**BiSb3Te4S2 (R3m): setting the strain normal to the plane by means of the biaxial strain in the (001) plane**

Which biaxial strain in the (001) plane brings the strain normal to the plane of BiSb3Te4S2 (R3m) to 3.401 %, within 0.300 %, was established by successive PET-OMat-S+D3(BJ) calculations with UPET. Calculations are available only at -2.4, -1.2, +1.2 and +2.4 %, so the search is confined to these settings.

The first calculation, at +1.2 %, gives -1.452 %.

Because a crystal that is stretched in a plane usually gets thinner across it, a result that is too low points to the side of the range where -1.2 % lies, and the run at that setting gave 1.596 %.

From the last two runs, a linear estimate puts the target at roughly -2.6 %. The closest setting that can be used is -2.4 %, where the value is 3.265 %.

This lies within the tolerance, and the search ended there.